### Searching crystals that contain phosphorus for a target shear modulus

This search goes through 10 crystals that contain phosphorus one at a time, calculating the shear modulus with GFN1-xTB in tblite, until one reaches 29 GPa within 1 GPa. Previous calculations provide the volume per atom for every candidate, listed below.

| candidate | structure | volume per atom (Å³) |
|---|---|---|
| Al4SbAsP2 | R3m | 22.2 |
| Ga5InAs3P3 | Pm | 23.4 |
| AlGa3SbP3 | R3m | 23.4 |
| Ga2InAs2P | I-4m2 | 24.2 |
| Al3GaInBP6 | Cm | 20.6 |
| Al3Ga5As4P4 | Cm | 22.5 |
| Al2Ga2SbAs2P | Cm | 23.5 |
| BP | wurtzite | 12.0 |
| AlIn2P3 | I-4m2 | 24.6 |
| Al7As6P | R3 | 21.6 |

For crystals that contain phosphorus, earlier results show that a larger volume per atom mostly goes with a lower shear modulus. The choice of candidate follows this.

Starting with Ga2InAs2P, we obtain 27 GPa. The value is too low, so the next candidate, Al2Ga2SbAs2P, has a smaller volume per atom (23.5 Å³). It yields 28 GPa. That identifies the crystal sought, and no further candidates are needed.